The task is to find, among 12 crystals that contain boron, a crystal with a minimum direct gap of 0.85 eV give or take 0.20 eV. We work through the candidates one by one, using PBEsol in VASP.

The following table gives the known mean atomic mass for every candidate.

| candidate | structure | mean atomic mass (u) |
|---|---|---|
| GaBO3 | R-3c | 25.7 |
| AlB5N6 | P3m1 | 13.8 |
| Al5B3N8 | Cm | 17.5 |
| Sc3BN4 | C2/m | 25.2 |
| CuBTe2 | I-42d | 82.4 |
| B2O3 | P3_121 | 13.9 |
| Al3B3P2N4 | Cm | 19.3 |
| GaCu2BS4 | I-42m | 42.0 |
| Al3B2As3P2 | R3m | 38.9 |
| AlGa2BAs4 | Cm | 59.6 |
| Sc5BN6 | P3m1 | 26.6 |
| MgHfB2O6 | R-3 | 32.0 |

We can use what earlier results tell us about crystals that contain boron. In these, the ones with a higher mean atomic mass mostly have a smaller minimum direct gap, and this steers the search.

First up is B2O3. Its minimum direct gap is 6.59 eV.

That is too high, so next we take a crystal with a higher mean atomic mass: AlGa2BAs4, whose mean atomic mass is 59.6 u. It gives 0.58 eV.

We are too low, which points to a crystal with a lower mean atomic mass. With 42.0 u, GaCu2BS4 fits, and it gives 0.70 eV.

This crystal matches the target of 0.85 eV, so the search ends after three runs.